### Finding the strain along [010] under uniaxial stress at which TaNbO4 (Pmmm) reaches a target volume per atom

Here the strain along [010] under uniaxial stress is varied until the volume per atom of TaNbO4 (Pmmm) comes to 12.035 Å³, allowing 0.009 Å³ either way. Each run is a SevenNet-0 calculation in SevenNet. Runs can be set up at -2.4, -1.2, 0, +1.2 and +2.4 %, but not at any setting other than these.

The first calculation is at -1.2 % and yields 12.062 Å³. The value so far is too high. Since stretching a crystal usually gives it more volume, the next setting to try is -2.4 %, which gives 12.019 Å³. No setting hits the target. The target of 12.035 Å³ lies between the results for -2.4 % and -1.2 %, which are neighbouring settings, but neither result is within tolerance. The closest is -2.4 %, with 12.019 Å³. A straight line between the two results reaches the target at about -2.0 %.